It was to be found which of 13 selenium-doped crystals reaches a substitution energy of 2.9 eV, within 0.1 eV. For this, the candidates were calculated one at a time with PBEsol, using GPAW 26.7.0.

For each candidate the change in volume per atom was known beforehand from earlier calculations, as shown in the following table.

```
candidate    crystal structure                      defect  change in volume (%)
Pb2TeS                    R-3m  Se-doped, cell of 28 atoms                 0.722
Ga3Sb2As                 I-4m2  Se-doped, cell of 30 atoms                 1.181
GaCuTe2                  I-42d  Se-doped, cell of 32 atoms                −1.225
TiVRuC                   P-3m1  Se-doped, cell of 32 atoms                 3.663
CdGeAsP                    R3m  Se-doped, cell of 28 atoms                 0.485
Al3SbAsP                  P3m1  Se-doped, cell of 24 atoms                 1.151
Al4SbAs2P                 Pmm2  Se-doped, cell of 32 atoms                 0.538
CsCl                 rock salt  Se-doped, cell of 32 atoms                 0.929
BaIr2P2                 I4/mmm  Se-doped, cell of 25 atoms                 1.156
TaCd2SbAs4                Pmm2  Se-doped, cell of 32 atoms                −1.877
Na2Mg2SbAs                Pmma  Se-doped, cell of 24 atoms                −0.883
Al2Ga2SbAs3               Pmm2  Se-doped, cell of 32 atoms                −0.372
ZrSn3S8                   R-3m  Se-doped, cell of 24 atoms                 0.933
```

For selenium-doped crystals, a larger change in volume per atom has been found in earlier results to go mostly with a higher substitution energy. The choice was guided by this.

First, Se-doped CdGeAsP was calculated, with a result of −0.9 eV. Too low a result was obtained, and the next candidate, Se-doped TiVRuC, was picked for its larger change in volume per atom of 3.663 %. Its result is 2.9 eV. This crystal is therefore the one that was looked for, and the search was ended there.